We look for a crystal among 11 crystals that contain indium whose maximum zone-centre phonon frequency without LO shift is 667.0 cm⁻¹, within 20.0 cm⁻¹. The maximum zone-centre phonon frequency without LO shift is calculated with PBEsol, using Quantum ESPRESSO 7.5, for one candidate after the other.

Earlier calculations give the bulk modulus for every candidate, as shown in the following table.

\begin{tabular}{lrr}
\hline
candidate & structure & bulk modulus (GPa) \\
\hline
In2BP3 & Imm2 & 85.3 \\
MgZrInIr & F-43m & 141.9 \\
InTlS2 & R-3m & 55.5 \\
MgInAg2 & Heusler & 84.0 \\
ScInO3 & R3m & 165.6 \\
AlIn2N3 & P-3m1 & 201.7 \\
ScAl2InN4 & P-42m & 168.1 \\
LiInAgPd & F-43m & 97.5 \\
Al2InN3 & P-3m1 & 228.8 \\
InAlSb2 & P-4m2 & 48.8 \\
Sc2AlInN4 & Cmmm & 209.3 \\
\hline
\end{tabular}

Earlier results for crystals that contain indium show that those with a higher bulk modulus mostly have a higher maximum zone-centre phonon frequency without LO shift. We use this to guide the choice of the next candidate.

For AlIn2N3, the first candidate, the calculated maximum zone-centre phonon frequency without LO shift is 605.3 cm⁻¹. That is too low. Moving to a higher bulk modulus, we take Al2InN3, whose bulk modulus is 228.8 GPa. Its result is 702.0 cm⁻¹. Drawing a straight line through the previous two points, the target should be near a bulk modulus of 219.0 GPa. The nearest remaining candidate is Sc2AlInN4, at 209.3 GPa, which gives 655.8 cm⁻¹. This crystal is the one we were looking for, so the search ends after three runs.